The goal is a lattice parameter b of 5.61 Å for Mo2TeS3 (single layer), give or take 0.01 Å. The question is what share of S replaced by Se gets there. We use Stillinger-Weber calculations in LAMMPS to find out. Runs were possible at a fixed set of settings only. These were 0, 33.3, 66.7 and 100 %.

We start at 66.7 %. The result is 5.77 Å. That is too high. One run does not show which way to go, so we try 33.3 %. It gives 5.67 Å. A linear estimate from the last two results points to about 13 %. We run the closest setting, 0 %, and get 5.60 Å. The value is within the tolerance. No further runs are needed.